Find, with PET-OMat-S+D3(BJ) in UPET, the biaxial strain in the (010) plane that gives AlGaSbP (Pmm2) a volume per atom of 25.02 Å³ within 0.07 Å³. The search is restricted to the settings -2, -1, 0, +1 and +2 %.

First, at -2 %, the result is 23.64 Å³. Value too low. Since stretching a crystal usually gives it more volume, next: -1 %, giving 23.96 Å³. A linear estimate puts the target at about +2.3 %, so +2 % is next and gives 24.99 Å³. The target of 25.02 Å³ is met within the tolerance, and the search stops here.